# Finding which of the crystals that contain zinc reach a wanted longitudinal speed of sound

A longitudinal speed of sound of 3.9 km/s, within 0.1 km/s, is the target. The 12 candidates are crystals that contain zinc, and each is calculated individually with PBEsol in the unnamed plane-wave code. The table below lists the mean nearest-neighbour distance for each candidate. The values come from earlier calculations.

```
candidate            mean nearest-neighbour distance (Å)
ZnCdC2N4 (R-3m)                                    1.490
Mg2Zn2SiSnO8 (Imm2)                                1.875
MgZn4S5 (I-4m2)                                    2.335
Mg2Zn2CdSe5 (I-4m2)                                2.506
Zn4SiGe3O12 (R3)                                   1.874
ZnGaCuIr (I-4m2)                                   2.633
MgZnCd2Se4 (Amm2)                                  2.520
ZnCdTe2 (Cm)                                       2.673
ZnHg3Te2S2 (Cm)                                    2.528
Zn4CdTe4Se (Imm2)                                  2.572
Mg2ZnHgTe3S (Cm)                                   2.517
Zn3Te2S (P3m1)                                     2.471
```

Within crystals that contain zinc, earlier results show a trend. Those whose mean nearest-neighbour distance is larger mostly have a longitudinal speed of sound that is lower. This trend guides which candidate is taken next.

The first candidate is Zn4CdTe4Se. Its longitudinal speed of sound comes out as 3.7 km/s. A result that is too low calls for a smaller mean nearest-neighbour distance. The candidate MgZnCd2Se4 has 2.520 Å. It yields 3.9 km/s. With this result, the target of 3.9 km/s is met within the tolerance. The crystal sought has thus been found.